**Determination of the strain along [110] under uniaxial stress that gives CsPbCl3 (cubic perovskite) a prescribed band gap**

The band gap of CsPbCl3 (cubic perovskite) depends on the strain along [110] under uniaxial stress. The setting at which it reaches 2.453 eV, within 0.006 eV, is located here by calculations with r2SCAN in VASP 6.6.1. Only the settings 0, +1, +2 and +3 % are accessible to calculation.

The search begins at 0 %, where the value obtained is 2.471 eV. The search began at a setting at the edge of the range, where the value proved too high. This leaves settings on a single side, of which +1 % comes next. Its result is 2.439 eV. No available setting meets the tolerance. The results for 0 % and +1 %, which are neighbours, enclose the target of 2.453 eV, and linear interpolation between them places it at about +0.6 %. The nearest result is that of +1 %, namely 2.439 eV.